Which of these 9 crystals of the Cu3Au type that contain beryllium has a volume per atom of 16.6 Å³, within 0.4 Å³? The volume per atom is calculated for one candidate at a time with PBE in VASP 6.6.1. The mean atomic mass of every candidate is already known and listed below.

```
candidate,mean atomic mass (u)
LuBe3,50.50
EuBe3,44.75
Sc3Be,35.97
BeBi3,158.99
BeTe3,97.95
Be3B,9.46
BeS3,26.30
BeSn3,91.29
BeSe3,61.48
```

We can use a trend seen before in crystals of the Cu3Au type that contain beryllium: a higher mean atomic mass mostly comes with a larger volume per atom. It points to the next candidate.

The first candidate is BeBi3. Its volume per atom comes out at 28.1 Å³. That is too high, so next is a crystal with a lower mean atomic mass. This is BeSn3, at 91.29 u, and it gives 23.5 Å³. Since the result is too high, we turn to EuBe3, which has a lower mean atomic mass (44.75 u). It gives 16.5 Å³. This is the crystal we were looking for, so the search stops here.